## Finding the strain along [001] under uniaxial stress at which Zr2HfTiO8 (P-42m) reaches a target volume per atom

Target: a volume per atom of 11.178 Å³ ± 0.010 Å³ for Zr2HfTiO8 (P-42m). Runs with PBE in VASP vary the strain along [001] under uniaxial stress until the target is met. Runs are possible only at -1.5, 0, +1.5 and +3 %.

The first run, at 0 %, gives 11.034 Å³.

The value so far is too low. Since stretching a crystal usually gives it more volume, the next run uses +3 %. It gives 11.175 Å³. With this result inside the tolerance, the search ends. It takes two runs in all.